This search looks for the volume per atom at which Ge (diamond) has a pressure of 0.4 GPa, within 0.3 GPa. Each run uses RPBE+D4 in the unnamed plane-wave code. Runs are available only at 21.281, 22.186, 22.639 and 23.092 Å³.

The first run, at 22.186 Å³, gives 2.0 GPa. The last result was too high. The next setting was chosen on the side indicated by a known effect. That effect is that a smaller volume means a higher pressure. With 22.639 Å³, the value is 0.5 GPa. The target of 0.4 GPa is reached within the tolerance. The search ends here after two runs.